# Identifying a crystal with the required entropy at 298 K among crystals of space group Pm-3m that contain sulfur

This section describes a search among 12 crystals of space group Pm-3m that contain sulfur for one whose entropy at 298 K equals 34 J/(K·mol of atoms), within 1 J/(K·mol of atoms). Each candidate is calculated individually with PBEsol in Quantum ESPRESSO 7.5. The known values of mean atomic mass for the candidates are given below.

| candidate | mean atomic mass (u) |
|---|---|
| YSc3S4 | 44.00 |
| Y4SeS3 | 66.35 |
| SrPb3S4 | 104.68 |
| CaMg3S4 | 30.15 |
| BaCa3S4 | 48.23 |
| K8Se3S | 48.48 |
| Ca4Se3S | 53.66 |
| Sr4TeS3 | 71.78 |
| Ba3SrS4 | 78.48 |
| Sr4Se3S | 77.43 |
| Y4Se3S | 78.07 |
| Ba4Se3S | 102.29 |

The selection of candidates is guided by earlier results for crystals of space group Pm-3m that contain sulfur, in which a higher mean atomic mass mostly goes with a higher entropy at 298 K. The first candidate is Sr4TeS3, whose entropy at 298 K comes out as 38 J/(K·mol of atoms). As the result is too high, a candidate with a lower mean atomic mass is taken next. For Ca4Se3S (53.66 u), the calculation gives 33 J/(K·mol of atoms). With this result the search is complete after two runs. The crystal matches 34 J/(K·mol of atoms) within the tolerance.